# Crystals of space group R-3 and their formation energies: finding a match

So here's the problem: of 15 crystals of space group R-3, which one has a formation energy of −3.137 eV/atom, to within 0.100 eV/atom? We'll compute the formation energy one candidate at a time, with vdW-DF-cx in SIESTA. From earlier calculations, we already know the mean nearest-neighbour distance of each candidate:

| candidate | mean nearest-neighbour distance (Å) |
|---|---|
| LiMo6Se8 | 2.5565 |
| SbTe3H | 2.4189 |
| ZrTiTa12 | 2.8272 |
| Ba2LaRuO6 | 2.1633 |
| AsTe3H | 2.3931 |
| La2AlInO6 | 2.0399 |
| SiSn3O8 | 1.9260 |
| TlMo6S8 | 2.4435 |
| TlMo6Se8 | 2.5893 |
| Sr2TaBiO6 | 2.1292 |
| TlMo6Te8 | 2.7621 |
| LiBiO3 | 2.1201 |
| PTe3H | 2.3813 |
| TaSn2BiO6 | 2.1278 |
| TaPb2BiO6 | 2.1472 |

We can lean on what is known for crystals of space group R-3. There, those with a larger mean nearest-neighbour distance have mostly shown a higher formation energy, and this guides the choice.

Let's begin with Sr2TaBiO6. Its formation energy is −2.880 eV/atom.

Since that's too high, we look for a smaller mean nearest-neighbour distance. For La2AlInO6 the mean nearest-neighbour distance is 2.0399 Å, and the result is −3.186 eV/atom.

This is close enough to the target of −3.137 eV/atom, so the search can stop with this crystal.